# Locating the strain along [001] under uniaxial stress that yields a desired product of resistivity and mean free path for MgAu (CsCl type)

This section locates the strain along [001] under uniaxial stress at which the calculated product of resistivity and mean free path of MgAu (CsCl type) equals 8.75 ×10⁻¹⁶ Ω m², within 0.01 ×10⁻¹⁶ Ω m². All runs use vdW-DF-cx in VASP. The accessible settings are restricted to -2.4, -1.6, -0.8 and 0 %.

A first calculation at 0 % returns 8.80 ×10⁻¹⁶ Ω m². The first run used a setting at one end of the available range and gave a value above the target, so only settings on one side remain. The next run, at -1.6 %, gives 8.75 ×10⁻¹⁶ Ω m². This value falls inside the tolerance, which concludes the search.